This page records a search for the biaxial strain in the (010) plane that brings the volume per atom of Ni3Cu3Sn2 (Pm) to 12.811 Å³ (tolerance 0.040 Å³), using PET-MAD-S 1.6 as implemented in UPET. Calculations are available only at -2.4, -1.2, 0, +1.2 and +2.4 %.

The first run, at 0 %, gives 13.157 Å³. The result up to this point is too high. Given that stretching a crystal usually gives it more volume, the setting -2.4 % is taken next, and it gives 12.798 Å³.

The tolerance is satisfied with this run, which concludes the search after two runs. By interpolation between the calculated points, the value 12.811 Å³ corresponds to approximately -2.31 %.